The question is at which biaxial strain in the (100) plane the in-plane stress of Er2BiO2 (I4/mmm) reaches -1.661 GPa, within 0.200 GPa. We answer it with PBEsol calculations in VASP. Only the settings -1.5, -0.75, +0.75 and +1.5 % can be used here, so any value in between has to be judged from these runs.

Starting at +0.75 %, we obtain 0.886 GPa.

The current value is too high, and more stretching needs more tensile stress. This points to -1.5 % as the next setting. The run gives -1.595 GPa. This falls inside the tolerance, so no further runs are needed. In total the search took two runs.